### A search among crystals that contain cadmium for a crystal with a given electronic permittivity

The electronic permittivity of 12 crystals that contain cadmium is to be calculated with PBE in VASP, one candidate at a time, until one meets 3.5 within 0.2.

The candidates and their minimum direct gaps, known from earlier calculations, are listed below.

| candidate | minimum direct gap (eV) |
|---|---|
| CdPbTeSe (Pmm2) | 1.332 |
| Zn3CdSeS3 (Cm) | 1.439 |
| CaCdF4 (R-3m) | 4.581 |
| Al2CdS4 (I-4) | 2.799 |
| CdF2 (P4_2/mnm) | 2.882 |
| CdHSeCl (P6_3mc) | 1.689 |
| MgCdS2 (R-3m) | 1.547 |
| RbCdF3 (cubic perovskite) | 4.373 |
| CdS (rock salt) | 1.550 |
| CdMoSnO6 (P312) | 2.113 |
| MgGa4CdO8 (F-43m) | 2.158 |
| ZnCdC2O6 (R-3) | 3.930 |

Among crystals that contain cadmium, a larger minimum direct gap has mostly gone with a lower electronic permittivity in earlier results, which helped direct the search.

We begin with MgGa4CdO8, which gives 4.1. This is too high, so a crystal with a larger minimum direct gap comes next: Al2CdS4, whose minimum direct gap is 2.799 eV. It gives 5.0. The result for Al2CdS4 runs against the rule of thumb and away from the target, indicating that the minimum direct gap does not fully determine it. The search proceeds. With the result too high, the search moves to ZnCdC2O6, whose minimum direct gap of 3.930 eV is larger, and obtains 3.4. Its value matches the target of 3.5 within the tolerance, so this crystal is the one the search was looking for.